# Tuning the effective hole mass of W3MoSe2S6 (Imm2) by biaxial strain in the (010) plane

For W3MoSe2S6 (Imm2) we search for the biaxial strain in the (010) plane that gives an effective hole mass of 0.72 mₑ within 0.01 mₑ. Each run is a PBE+D3(BJ) calculation in VASP. Only -2, -1, 0, +1 and +2 % are available as settings for a run.

Our first setting is +2 %. It gives 0.65 mₑ. The first run sat at one end of the available range and came out too low, so only settings on one side remain. The next run uses +1 % and gives 0.68 mₑ. Fitting a straight line to the last two runs gives an estimate of about -0.3 %. We take 0 %, as close as we can get, and obtain 0.72 mₑ. That is close enough to 0.72 mₑ to count, so the search ends after three runs.

Below is the full list of runs, in the same order as they were made.

| strain (%) | hole mass (mₑ) |
|---|---|
| 2 | 0.65 |
| 1 | 0.68 |
| 0 | 0.72 |